This search looked for a longitudinal speed of sound of 6.5 km/s, within 0.1 km/s, among 11 crystals that contain tungsten. The longitudinal speed of sound was computed candidate by candidate with SevenNet-0 in SevenNet.

The table below records the mean nearest-neighbour distance of each candidate, taken from earlier calculations.

| candidate | mean nearest-neighbour distance (Å) |
|---|---|
| CrW3C2N2 (Fmm2) | 2.11 |
| RuW2MoC4 (Pmm2) | 2.17 |
| V2CrWN4 (P-3m1) | 2.08 |
| Li2HfWO6 (R3) | 1.98 |
| WTeO6 (P4/mmm) | 1.92 |
| HfTiW2Si4 (Pmm2) | 2.59 |
| NbCo4W (F-43m) | 2.50 |
| TaW2C3 (P-6m2) | 2.22 |
| ZrHf3W2N6 (R3) | 2.23 |
| HfWC (P3m1) | 2.20 |
| Zn3W (Cu3Au type) | 2.74 |

Earlier results for crystals that contain tungsten showed that those with a larger mean nearest-neighbour distance mostly had a lower longitudinal speed of sound. This trend guided the choice of candidates.

1. First, TaW2C3 was calculated. Its longitudinal speed of sound came out as 5.8 km/s.
2. The result lay below the target. The next candidate, V2CrWN4, had a smaller mean nearest-neighbour distance (2.08 Å) and gave 6.5 km/s.

It matched 6.5 km/s within the tolerance, which identified it as the crystal looked for. The search took two runs.